Find one of 14 crystals of space group P-3m1 that contain germanium whose volume per atom is 23.6 Å³, within 0.6 Å³. You compute the candidates one after another using PBE in CP2K.

Here is the known mean atomic mass of each candidate.

```
candidate  mean atomic mass (u)
Mg2GeO4                   26.46
SrAl2Ge2                  57.37
Ge2SnSe3                  83.48
Rb2GeF6                   39.73
Ni2Ge3                    67.06
CaAl2Ge2                  47.86
SiGe5                     65.21
Ru2Ge3                    84.01
GeSnSb2                  108.72
GeSn3Sb4                 114.47
SiGeO4                    27.45
Ge2PbSe3                  98.23
Ge3SnSb4                 102.95
GeSn2Te3                 115.47
```

Among crystals of space group P-3m1 that contain germanium, those with a higher mean atomic mass mostly have a larger volume per atom in earlier results, and this guides our choice.

For CaAl2Ge2, the first candidate, you obtain 22.1 Å³.

Since the value falls short of the target, SrAl2Ge2 comes next, with a higher mean atomic mass of 57.37 u. It gives 23.8 Å³.

The value is close enough to 23.6 Å³, so this crystal is the answer.